At which biaxial strain in the (001) plane does the density of ZnO (rock salt) reach 6.53 g/cm³, within 0.01 g/cm³? I answer this with PET-OMat-S calculations in UPET. I can run calculations only at the following settings: -1.6, -0.8, 0, +0.8 and +1.6 %.

I start at 0 % and obtain 6.61 g/cm³. My current result is too high, and stretching a crystal usually lowers its density. I therefore chose +1.6 % and obtained 6.53 g/cm³. The value is close enough to 6.53 g/cm³, so I end the search after two runs.